Among 13 sheets that contain selenium, which has an electron affinity of 3.3 eV, within 0.1 eV? To find out, we calculated the electron affinity of one candidate at a time with r2SCAN in GPAW. All structures were taken from an earlier relaxation with PBEsol.

The following table lists the band gap of each candidate, taken from earlier calculations.

```
candidate	band gap (eV)
MgBi2Se4	1.1
GeSnSe4	0.5
ZrSe2	0.7
Ti2SeS3	0.7
Zr2Hf2Se5S3	0.9
SnSe2	1.1
Zr2SeS3	1.1
ZrHfSe4	0.7
Sn2SeS	1.2
GeSeS	0.3
Na2SnH6Se6	2.4
HfTiSe2S2	0.2
Sc2Se3	1.7
```

Earlier results for sheets that contain selenium show that those with a larger band gap mostly have a smaller electron affinity. We use this to guide the choice of candidates.

A first calculation for Ti2SeS3 gives 5.9 eV. Since the result is too high, we moved to a larger band gap and calculated Na2SnH6Se6 (2.4 eV), obtaining 3.3 eV. That matches the target of 3.3 eV, so this is the crystal sought, found after two runs.